Exercise: at which biaxial strain in the plane normal to [001] does the pressure of Pt (fcc) reach 5.8 GPa, within 0.5 GPa? We answer this with calculations using LDA in the unnamed plane-wave code. The runs can be done at -3, -2.5, -2, -1.5, -1, -0.5, +0.5, +1, +1.5, +2.5 and +3 %. No other settings are possible.

First, a run at +1.5 %. This gives -2.3 GPa. The value so far is too low. We know that stretching a crystal lowers the pressure in it. So the next setting is -1.5 %, on the side this points to. It gives 3.2 GPa.

The last two runs define a straight line. On it, the target lies at roughly -2.92 %. The closest setting we can use is -3 %, which gives 7.1 GPa. Draw a straight line through the last two results. It meets the target near -2.50 %. We run at -2.5 %, the closest setting. The result is 5.7 GPa. The result lies within the tolerance. We are done after four runs.